Choice of a crystal among films with (100) faces by electron affinity

The task is to find, among 15 films with (100) faces, one with an electron affinity of 1.16 eV within 0.09 eV. Candidates are calculated one by one with r2SCAN in VASP. Earlier calculations give the band gap of each candidate:

| candidate | crystal structure | film | band gap (eV) |
|---|---|---|---|
| In3Sb2As(100) | I-4m2 | 9.0 Å | 0.9 |
| In3As2N(100) | I-4m2 | 4.1 Å | 0.5 |
| Ga5As4P(100) | Imm2 | 4.0 Å | 2.0 |
| SrBrF(100) | P4/nmm | 10.4 Å | 4.9 |
| Si3Ge(100) | Pmn2_1 | 3.9 Å, H-capped | 3.2 |
| AlGa2N3(100) | Cmc2_1 | 14.2 Å | 2.8 |
| CsAuBr3(100) | I4/mmm | 11.5 Å | 1.1 |
| GaIn4Sb5(100) | I-4m2 | 7.0 Å | 0.3 |
| ScTaO4(100) | I-4m2 | 7.8 Å | 4.0 |
| Cd5Te4Se(100) | I-4m2 | 9.1 Å | 1.7 |
| CuSbS2(100) | Pnma | 6.0 Å | 0.3 |
| Si3GeSn2(100) | Imm2 | 4.1 Å, H-capped | 1.5 |
| Al2InSb3(100) | I-4m2 | 11.1 Å | 0.8 |
| Ga2In3As5(100) | Imm2 | 8.4 Å | 1.3 |
| Ga5As3P2(100) | Imm2 | 5.9 Å | 0.6 |

The search is guided by a trend seen in earlier results for films with (100) faces: where the band gap is larger, the electron affinity is mostly smaller.

For the first candidate, CsAuBr3(100), the electron affinity comes out as 5.36 eV. Too high, so the search moves to a larger band gap. The choice is ScTaO4(100), with 4.0 eV, which gives 3.37 eV. To lower the result, a crystal with a larger band gap is taken: SrBrF(100) (4.9 eV). Its result is 1.13 eV. Its result meets the target of 1.16 eV within the tolerance, and the search among the crystals ends.